Question: at which pressure does MoAsI (Pnma) reach a density of 7.674 g/cm³, to within 0.030 g/cm³? The answer comes from PBE+D3(BJ) calculations run in VASP 6.6.1. We only have calculations at 0, 2, 4 and 6 GPa, so those are the settings to choose from.

The first run, at 0 GPa, gives 7.437 g/cm³. So far the result is too low. We know that pressure raises the density, so the search moves to 2 GPa. That run gives 7.688 g/cm³. It is within the tolerance, so the search is done after two runs.